Search over the pressure for a target band gap in Mo2TeSe2S (P3m1)

The target is a band gap of 1.158 eV ± 0.020 eV for Mo2TeSe2S (P3m1). The pressure is varied and each setting is evaluated with PBE0 in PySCF. Structural relaxation was performed with PBE+D3(BJ) before the property calculations. Calculations are available only at the following settings: 0, 2, 4, 6 and 8 GPa.

The first run, at 0 GPa, gives 1.557 eV. With the first result, obtained at the end of the range, exceeding the target, the remaining candidates all lie on one side. 2 GPa follows and yields 1.463 eV. A straight line through the last two runs reaches the target at about 8.5 GPa. The nearest available setting, 8 GPa, gives 1.154 eV. The target of 1.158 eV is thus reached within tolerance after three runs.